Finding a crystal with a set formation energy among crystals that contain titanium

This search covers 14 crystals that contain titanium. It looks for a formation energy of -0.62 eV/atom, within 0.10 eV/atom. Each run is an r2SCAN calculation in the unnamed plane-wave code for a single candidate.

For each candidate, the mean nearest-neighbour distance was calculated earlier. The table below collects these values.

```
candidate,structure,mean nearest-neighbour distance (Å)
HfTiV2O8,Cm,1.8534
TiAl2Ag,P3m1,2.7976
Ti2NbAl5Co4,Pm,2.5463
TiTaNbC3,I4mm,2.1731
Sr2ZrTiO6,P4/mmm,2.1480
TiPd2,I4/mmm,2.6688
Ba2SrTi3O9,Pm,2.0590
SrTiO3,R-3,1.9995
Ti2NbVN4,Cmmm,2.1040
Ti2Al2RhIrRu2,I4mm,2.6095
ZrTiGe2,R-3m,2.6338
TiGa2,P6/mmm,2.6224
Ti2NbCN2,I4mm,2.1107
Ti3Pd,Pm-3n,2.5948
```

Earlier results for crystals that contain titanium show a trend. Those with a larger mean nearest-neighbour distance mostly have a higher formation energy. This guides the choice of candidates. The search starts with TiAl2Ag. The calculated formation energy is -0.03 eV/atom. The value lies above the target. So the next candidate should have a smaller mean nearest-neighbour distance. TiPd2 is chosen, at 2.6688 Å. Its result is -0.66 eV/atom. Its value meets the target of -0.62 eV/atom within the tolerance. The search stops with this crystal.